The task is to find, among 15 films that contain lithium, a crystal whose electron affinity is 3.726 eV to within 0.100 eV. The electron affinity is computed with PBEsol in ABINIT, one crystal after another. Before starting, it helps to collect what earlier calculations tell us about the band gap of each candidate:

```
candidate      crystal structure                     film  band gap (eV)
Li2O(111)           antifluorite                   13.2 Å          3.066
LiI(001)               rock salt                   11.8 Å          4.251
LiGaO2(001)             P4_12_12                    9.6 Å          2.699
LiAuF6(10-10)                R-3                    5.8 Å          0.695
LiNbO3(11-20)                R3c                    5.1 Å          3.581
LiAgSe(100)                 P2_1                   12.3 Å          1.293
Li3P(10-10)             P6_3/mmc                    3.6 Å          0.884
Li3ICl2(100)              I4/mmm                    3.9 Å          3.482
Li3N(10-10)               P6/mmm                   15.6 Å          0.923
LiAgF2(10-10)               R-3m                    4.3 Å          0.527
Na2Li3F5(001)                  –  10 Å, Na at the surface          5.677
LiF(001)               rock salt                   10.0 Å          6.974
LiBr(10-10)             wurtzite                    7.2 Å          5.013
Li2Te(111)          antifluorite                   11.2 Å          2.712
Li2Se(111)          antifluorite                    3.4 Å          3.116
```

For films that contain lithium, earlier results suggest a simple rule: a larger band gap usually means a smaller electron affinity. We let this rule steer the search. Our first candidate, LiBr(10-10), gives 2.142 eV. As the value falls short of the target, the next candidate is chosen with a smaller band gap. This is Li3ICl2(100) (3.482 eV), which yields 1.957 eV. The result for Li3ICl2(100) moved away from the target, against the rule of thumb. So the band gap is not all that counts, and we continue the search. With the value too low, the next choice is LiAgSe(100), which has a smaller band gap of 1.293 eV and gives 3.668 eV. This is the crystal that meets the target of 3.726 eV, so the search is complete.